Which of these 11 crystals that contain lead reaches a volume per atom of 11.27 Å³ within 0.90 Å³? Running them in turn with PET-OMAD-S in UPET. Candidates and their mean atomic mass, known in advance:

| candidate | mean atomic mass (u) |
|---|---|
| Zn4SiPb3As8 (C2) | 94.41 |
| Ba3Pb2 (P4_32_12) | 165.28 |
| GeSnPbC (P-4m2) | 102.64 |
| LiRhPb4 (I422) | 156.44 |
| GePbO4 (I4_1md) | 57.30 |
| Pb5Te4Se (I4/mmm) | 162.54 |
| Pb3O4 (P4_2/mbc) | 97.94 |
| Sc3PbSe4 (Pm-3m) | 82.24 |
| Mg2PbTe2Se (Imm2) | 98.33 |
| BaPb3F8 (Pm-3m) | 75.91 |
| TiNbPb2O6 (P4/mmm) | 65.12 |

For crystals that contain lead, a higher mean atomic mass mostly goes with a larger volume per atom. That is from earlier results. We use it to pick the next candidate.

Began with LiRhPb4, which gives 22.47 Å³. Over target, so lower mean atomic mass next. Candidate GeSnPbC, mean atomic mass 102.64 u. Result: 22.85 Å³. GeSnPbC does not follow the rule. Other factors besides mean atomic mass matter. Going on. Over target, so lower mean atomic mass next. Candidate GePbO4, mean atomic mass 57.30 u. Result: 11.80 Å³. This crystal is the one we wanted. Search done after three runs.